Which biaxial strain in the (001) plane gives Sr2TiNbO6 (P4/mmm) the density we want

At what biaxial strain in the (001) plane does the density of Sr2TiNbO6 (P4/mmm) come to 5.472 g/cm³ (within 0.010 g/cm³)? To find out, we ran PBE calculations in VASP 6.6.1. Runs can only be done at the following settings: -3, -2, -1 and 0 %.

Our first run is at 0 %, with a result of 5.322 g/cm³. We know that stretching a crystal usually lowers its density. With the current value too low, that points toward -1 %, which comes out at 5.398 g/cm³. The last two runs, joined by a straight line, point to about -2.0 %. So we take -2 %, the closest available setting, which gives 5.475 g/cm³. This is close enough to the target of 5.472 g/cm³, which ends the search after three runs.